For C (diamond), we look for the strain along [001] under uniaxial stress at which the volume per atom comes to 5.590 Å³, within 0.005 Å³. Each run is a calculation with PBEsol in VASP 6.6.1. Calculations are available only at the following settings: -0.8, 0, +0.8 and +1.6 %.

We start at 0 % and obtain 5.624 Å³. The value so far is too high. Since stretching a crystal usually gives it more volume, the next setting should lie on the side this indicates, so we try −0.8 %. It gives 5.590 Å³. The search therefore ends after two runs, since the result is within the tolerance.